The search covered 10 crystals of space group R3, and the aim was a volume per atom of 12.11 Å³, within 0.20 Å³. The volume per atom was obtained for each candidate in turn with PBE in GPAW.

The values of the mean atomic mass, known in advance for each candidate, are collected below.

| candidate | mean atomic mass (u) |
|---|---|
| Ru4SiPb3 | 132 |
| Ru4SiGe3 | 81 |
| Ru4SiSn3 | 99 |
| Al4Pt3Rh | 100 |
| LuYAl2O6 | 41 |
| Mg2ZrHfO6 | 41 |
| HfTiMn2O6 | 43 |
| TaMnMoP3 | 71 |
| Mg2TiSiO6 | 22 |
| Y3AlO6 | 39 |

For crystals of space group R3, earlier work had found that the volume per atom tended to be larger when the mean atomic mass was higher. This served as a guide in choosing candidates. A first calculation, for Ru4SiPb3, gave a volume per atom of 17.96 Å³. Too high a value led to HfTiMn2O6, whose mean atomic mass of 43 u was lower. The calculation gave 11.71 Å³. As the value was below the target, TaMnMoP3 was calculated next, having a higher mean atomic mass, 71 u. It gave 14.38 Å³. After three runs, the search was brought to a close with no crystal found. The results gathered up to that point, read according to the guiding rule, placed the mean atomic mass of the sought crystal between 43 u and 71 u. No remaining candidate had a value in that interval, and the closest result had been 11.71 Å³ for HfTiMn2O6.